The aim is to find the pressure giving NbMoCN (R3m) a change in volume per atom of -2.944 %, accurate to 0.200 %. Each run is a MACE-MPA-0 calculation in MACE 0.3.16. Any answer must be taken from the settings that can actually be run, which are 3, 6, 9 and 12 GPa.

The search begins with a run at 6 GPa, giving -2.327 %. The value is too high, but one run alone does not tell us which way to move. A second run at 12 GPa gives -4.234 %. On a straight line through the two most recent points, the target would be met at about 7.9 GPa. The closest available setting, 9 GPa, gives -3.329 %. No setting meets the tolerance. The target of -2.944 % lies between the results for 6 GPa and 9 GPa, which are neighbours among the available settings, but neither is close enough. The nearer of the two is 9 GPa, at -3.329 %. A straight line between the two results reaches the target at about 7.8 GPa.